Which of 12 crystals of space group Immm has a density of 6.87 g/cm³, within 0.30 g/cm³? We calculate the density one candidate at a time with PBE in VASP 6.6.1.

The following table collects the mean atomic mass, which is known in advance for all candidates.

| candidate | mean atomic mass (u) |
|---|---|
| Li2H3 | 3.38 |
| Na2GaCl3 | 37.01 |
| Li2B | 8.23 |
| Cu | 63.55 |
| BaZrO3 | 55.31 |
| In2PtSe2 | 116.53 |
| HfC5 | 39.76 |
| K3HF4 | 24.29 |
| RbTlS | 107.30 |
| Mg3Se | 37.97 |
| BeH2 | 3.68 |
| TiTa2 | 136.59 |

For crystals of space group Immm, earlier results indicate that the density is mostly higher where the mean atomic mass is higher, and the search made use of this.

For the first candidate, K3HF4, the calculation gives 2.47 g/cm³. Since the result lies below the target, we turn to a crystal with a higher mean atomic mass, namely BaZrO3 (55.31 u), which yields 5.34 g/cm³. From the last two results, a linear estimate suggests a mean atomic mass of about 71.85 u. Among the remaining crystals, Cu (63.55 u) lies nearest and gives 8.78 g/cm³. The guiding rule, applied to the results gathered so far, narrows the mean atomic mass of the wanted crystal to the range from 55.31 u to 63.55 u. None of the candidates left to try falls within it, so the screening stops short of its aim, the nearest value being the 5.34 g/cm³ found for BaZrO3.